## Target mean nearest-neighbour distance of ScZnInO4 (R3m): scan over thickness of a film with (11-20) faces

The task was to find the thickness of a film with (11-20) faces at which the mean nearest-neighbour distance of ScZnInO4 (R3m) reached 1.993 Å, within 0.001 Å. This was answered with calculations using PBE in Quantum ESPRESSO. Only the settings 3.4, 5.2, 6.9 and 8.6 Å were accessible to the calculations.

The first run, at 3.4 Å, gave 1.978 Å.
The opening run sat at one end of the range of settings, and its result was too low. That left settings on one side only, and the run at 6.9 Å that followed gave 1.993 Å.
With 1.993 Å at 6.9 Å, the target of 1.993 Å was met, after two runs.